Finding the biaxial strain in the (010) plane that gives Ni3PtSi4 (Pm) the right mean nearest-neighbour distance

To settle which biaxial strain in the (010) plane yields a mean nearest-neighbour distance of 2.3314 Å for Ni3PtSi4 (Pm), within 0.0010 Å, a series of PBE calculations was run in VASP. Runs are available at -1.2, 0, +1.2 and +2.4 % and at no other settings.

A first calculation at 0 % yields 2.3228 Å.

So far the result is too low. Physics offers a guide here: stretching a crystal usually moves its atoms apart. Following that hint, the next run uses +1.2 % and yields 2.3311 Å.

That falls inside the tolerance, which brings the search to a close.